### The volume per atom of In2TeSe (R3m) as a function of pressure

Calculations with r2SCAN+rVV10, run in VASP 6.6.1, were set up to find the pressure at which the volume per atom of In2TeSe (R3m) reached 29.1 Å³, give or take 0.3 Å³. Only a fixed set of settings was available for the simulations: 0, 2, 4 and 8 GPa.

The initial run was made at 0 GPa and gave 32.6 Å³.

With the current value too high, the search drew on a basic fact: pressure lowers the volume per atom. Following it, the next run was made at 2 GPa and gave 30.6 Å³.

The last two runs, joined by a straight line, pointed to roughly 3.5 GPa. At 4 GPa, the closest setting on offer, the result was 29.2 Å³.

That was close enough to 29.1 Å³, and the search ended after three runs.